**Search for a target density of states near the Fermi level among films with (100) faces**

A crystal with a density of states near the Fermi level of 1.28 states/eV per atom within 0.04 states/eV per atom is sought among 12 films with (100) faces. The calculations, performed one candidate at a time, employ PBEsol in the unnamed code.

Earlier calculations provide the mean nearest-neighbour distance for every candidate, as summarised in the following table.

```
candidate        crystal structure                     film  mean nearest-neighbour distance (Å)
YPd2Ge2(100)                I4/mmm                    8.4 Å                                2.560
Ir2Ru5B14(100)                   –  10 Å, Ir at the surface                                1.896
RuB2(100)                     Pmmn                   18.5 Å                                1.909
ZrTa5Nb(100)                     –  10 Å, Zr at the surface                                2.781
Fe2Ru5B14(100)                   –  10 Å, Fe at the surface                                1.872
Al4CoNiRu2(100)             I4/mmm                   10.4 Å                                2.475
BaPtSi3(100)                  I4mm                   11.0 Å                                2.598
Co2Ru5B14(100)                   –  10 Å, Co at the surface                                1.875
ThOsSi3(100)                  I4mm                   12.6 Å                                2.498
Ta5NbV(100)                      –   10 Å, V at the surface                                2.699
LaCeMg4Zn4(100)                  –   9 Å, Ce at the surface                                2.711
Hf2TiN3(100)                P2_1/m                    5.4 Å                                2.008
```

Within films with (100) faces, a larger mean nearest-neighbour distance has mostly been found together with a higher density of states near the Fermi level in previous results, and this observation informs which candidate is examined next.

We begin with Co2Ru5B14(100), for which the density of states near the Fermi level comes out as 0.31 states/eV per atom. The value lies below the target. The next candidate, Ta5NbV(100), has a larger mean nearest-neighbour distance of 2.699 Å and gives 1.28 states/eV per atom. This crystal is therefore the one sought, and the search ends after two runs.